At which biaxial strain in the (0001) plane does the density of Al5In2Sb2As5 (R3m) reach 4.188 g/cm³, within 0.010 g/cm³? Calculations with PBE in VASP answer this. At settings other than -2, -1, 0, +1 and +2 %, no runs can be done.

Starting at 0 % yields 4.310 g/cm³. It is known that stretching a crystal usually lowers its density. With the current value too high, that points to +1 %, and the run there gives 4.246 g/cm³. Drawing a straight line through the last two points puts the target near +1.9 %, so +2 % comes next and gives 4.184 g/cm³. This falls within the tolerance, so the search for 4.188 g/cm³ ends with three runs.